Using HSE06@PBE in GPAW 26.7.0, runs at several settings of strain along [001] under uniaxial stress are made until the minimum direct gap of Cs2MgH2F2 (I4/mmm) lies within 0.01 eV of 5.01 eV. All structures come from an earlier relaxation with PBEsol, a different method. Runs can be done only at -3, -1.5, 0, +1.5 and +3 %.

To begin, 0 % is tried, giving 4.96 eV.

Since the value is too low and a single run gives no direction, a second run follows at -3 %, with 5.06 eV.

Next comes -1.5 %, the available setting nearest to -1.5 %, where a straight line through the last two runs reaches the target. It gives 5.01 eV.

That result is close enough to the target of 5.01 eV, and the search stops after three runs.